At which biaxial strain in the (0001) plane does the elastic constant C33 of Al4C3 (R-3m) reach 367 GPa within 1 GPa? Determined by calculations with PBEsol in Quantum ESPRESSO 7.5. Calculations can be run at -0.5, 0, +0.5 and +1 % and at no other settings.

At +1 %: 362 GPa.

The first run used the extreme setting, and its value was too low, so only settings on one side remain. Next is +0.5 %, giving 366 GPa.

That matches 367 GPa within tolerance, and the search stops here, after two runs.